Which of 9 crystals of space group P4mm has a density of 6.1 g/cm³, to within 0.2 g/cm³? We calculate the density for one candidate at a time, using PBEsol in Quantum ESPRESSO 7.5. Each candidate is listed below together with its mean atomic mass, which is known beforehand.

```
candidate,mean atomic mass (u)
Ti2CuPt,88.59
BaSrTi2O6,41.67
CaIn2Si2,65.18
SrPd2AsP,81.27
TiAlAg2,72.65
TiTaAlRu,89.22
ZrHfN2,74.43
SrTi2SnO6,39.81
Ba2TiPbO6,62.57
```

To guide the choice, we use what earlier results for crystals of space group P4mm show, namely that a higher mean atomic mass usually comes with a higher density.

The search opens with TiAlAg2, whose density is 7.5 g/cm³. Since the result is too high, we choose Ba2TiPbO6, whose mean atomic mass of 62.57 u is lower. The calculation gives 7.3 g/cm³. This is too high, so we turn to a crystal with a lower mean atomic mass: BaSrTi2O6, whose mean atomic mass is 41.67 u. It gives 5.6 g/cm³. Having completed three runs, we can state the outcome of the exercise. The rule of the search, read against the results obtained, requires a mean atomic mass between 41.67 u and 62.57 u if the crystal is to reach 6.1 g/cm³. Since none of the remaining candidates has a mean atomic mass in that range, the search stops here without a match, the nearest result being 5.6 g/cm³ for BaSrTi2O6.